**Search of crystals that contain lithium for a set value of refractive index**

Calculations with r2SCAN+D4 in the unnamed code are used to find, among 13 crystals that contain lithium, one whose refractive index is 2.445 within 0.040. Candidates are taken one at a time.

The following table lists the band gap of the candidates, drawn from calculations carried out earlier.

```
candidate	band gap (eV)
LiF (rock salt)	10.4
LiMg2InS4 (I-42m)	3.3
LiAlSe2 (I-42d)	3.5
LiGaSe2 (I-42d)	2.8
Li4HN (I4_1/a)	2.5
Li4AsH (I4_1/a)	1.4
LiH2N (I-4)	3.9
Na3LiF4 (Pm-3m)	7.7
LiInSe2 (I-42d)	2.1
LiGaSeS (I2_12_12_1)	3.2
Li4PH (I4_1/a)	1.6
Li3N (P6/mmm)	1.5
LiAlS2 (P6_3/mmc)	2.4
```

Earlier results for crystals that contain lithium show that those with a larger band gap mostly have a lower refractive index. This trend, which holds for crystals that contain lithium, guides the choice of candidates. The first candidate is LiAlSe2, with a refractive index of 2.142. The result is below the target, which points to a crystal with a smaller band gap. Li4AsH, whose band gap is 1.4 eV, gives 2.466. Being within the tolerance, this crystal satisfies the search, and no further candidates are examined.